Among 9 crystals that contain phosphorus, the task is to find one with a bulk modulus of 242.29 GPa, within 6.00 GPa. The bulk modulus is calculated with PBE in CP2K 2026.2, one candidate at a time. For each candidate, the volume per atom has been calculated before. These values are collected in the table below.

```json
[
  {"candidate": "Li4PCl", "structure": "R-3m", "volume per atom (Å³)": 18.7},
  {"candidate": "In3AsP2", "structure": "P3m1", "volume per atom (Å³)": 27.7},
  {"candidate": "RuP2", "structure": "Pnnm", "volume per atom (Å³)": 14.8},
  {"candidate": "Al2GaSbP2", "structure": "P3m1", "volume per atom (Å³)": 23.9},
  {"candidate": "WPN", "structure": "P3m1", "volume per atom (Å³)": 12.4},
  {"candidate": "LiZnP", "structure": "half-Heusler", "volume per atom (Å³)": 15.9},
  {"candidate": "TaNbP2", "structure": "Imm2", "volume per atom (Å³)": 16.0},
  {"candidate": "Al3InP4", "structure": "P-43m", "volume per atom (Å³)": 22.2},
  {"candidate": "InP", "structure": "rock salt", "volume per atom (Å³)": 21.4}
]
```

For crystals that contain phosphorus, earlier results indicate that the bulk modulus is mostly lower where the volume per atom is larger. The choice of candidates follows this trend. A first calculation for In3AsP2 gives a bulk modulus of 55.11 GPa. The result is below the target. We therefore move to a crystal with a smaller volume per atom, namely LiZnP (15.9 Å³), which gives 63.91 GPa. Since the value is too low, the next choice is WPN, with a smaller volume per atom of 12.4 Å³. The result is 241.15 GPa. That value is close enough to 242.29 GPa, so this crystal is the one sought, found after three runs.